Finding the biaxial strain in its plane at which HfSn2SeS5 (single layer) reaches a target ionisation energy

Calculations with PBE0@PBE in GPAW were used to determine the biaxial strain in its plane at which HfSn2SeS5 (single layer) attains an ionisation energy of 7.224 eV, within 0.020 eV. Structural relaxation had been carried out beforehand with PBEsol. Within this study, runs can be made at -2.4, -1.2, 0, +1.2 and +2.4 % and at no other setting.

The first run, at 0 %, gives 7.024 eV. Being too low, the result alone does not indicate the way to go, so we tried -2.4 % next and obtained 6.787 eV.

The linear estimate from the last two runs is about +2.0 %. Choosing the nearest setting, +2.4 %, gives 7.222 eV. No further settings were tried, as this value falls within the tolerance. The search thus required three runs.